Among crystals that contain iron, a crystal with a given volume per atom

Which of 12 crystals that contain iron has a volume per atom of 10.920 Å³, within 0.300 Å³? The volume per atom is calculated with PET-OMat-S in UPET for one candidate at a time. Each candidate's mean atomic mass is known beforehand and appears in the table below.

```
candidate    structure  mean atomic mass (u)
ZnFeB8            C2/m                  20.8
Sc2FeNiO6           R3                  30.0
Fe6CuSn4          R-3m                  79.4
FeCoNiPd          Pmmm                  70.0
FeNiB2          Pmc2_1                  34.0
K2FeAuH6        P4/mmm                  33.7
Fe2Co3Ni2Pt       Fmm2                  75.1
Mn2FeNi5          Pmmm                  57.4
Fe2CoPt2Ru3       Pmm2                 108.0
MnFeCo6          Fm-3m                  58.0
Fe3Co4Pt        P4/mmm                  74.8
FeCo8Se4S4      I4/mmm                  57.1
```

Earlier results for crystals that contain iron show that those with a higher mean atomic mass mostly have a larger volume per atom, which guides the choice among these candidates.

The search starts with Fe3Co4Pt, which gives 11.982 Å³.

Next, because the value is too high, comes MnFeCo6, whose mean atomic mass of 58.0 u is lower. Its result is 11.028 Å³.

Since this is within the tolerance of the target value, this crystal is the one that was looked for, found after two runs.